## Matching a wanted formation energy among crystals that contain lanthanum

We search 12 crystals that contain lanthanum for a formation energy of −0.774 eV/atom, allowing a deviation of 0.100 eV/atom. The calculations, one candidate at a time, use PBEsol in VASP. Earlier calculations already give the volume per atom for each candidate, as listed in the following table.

| candidate | volume per atom (Å³) |
|---|---|
| KLaHfO4 (P4/nmm) | 15.4 |
| LaBiO3 (P-3m1) | 15.6 |
| LaSc2S3 (Immm) | 19.6 |
| LaAl2BiO6 (Imm2) | 10.8 |
| La2TiCoS6 (P4/mmm) | 18.8 |
| LaCu2PS2 (I4/mmm) | 21.9 |
| LaCo2As2 (I4/mmm) | 16.6 |
| LaYTa2O8 (Cm) | 15.7 |
| KLaTiRuO6 (P4mm) | 11.8 |
| LaBi2 (Cmce) | 31.8 |
| LaAsO4 (I4_1/a) | 13.2 |
| BaLa2FeO6 (R-3) | 14.8 |

We can guide the search with a trend seen in earlier results for crystals that contain lanthanum: where the volume per atom is larger, the formation energy is mostly higher as well.

1. Our first choice is KLaHfO4. Its formation energy is −3.205 eV/atom.
2. The result lies below the target. Following the rule of thumb, we pick a crystal whose volume per atom is larger, namely LaBi2 (31.8 Å³), and obtain −0.752 eV/atom.

With this result the search is over, because this crystal is the one being sought.